Calculations with AM05, carried out in VASP, were used to determine the biaxial strain in the (001) plane at which the strain normal to the plane of GaInP2 (P-4m2) equals 1.91 % within 0.20 %. Results exist for the settings -2, -1, +1 and +2 % only. Intermediate settings were not computed.

A first calculation at +2 % gives -1.95 %. As a crystal that is stretched in a plane usually gets thinner across it, and the value obtained so far was too low, the search continued with -1 %. The result was 0.95 %. A linear estimate from the last two results places the target near -2.0 %. The closest setting, -2 %, gives 1.89 %. As the result falls within the tolerance, the search is complete.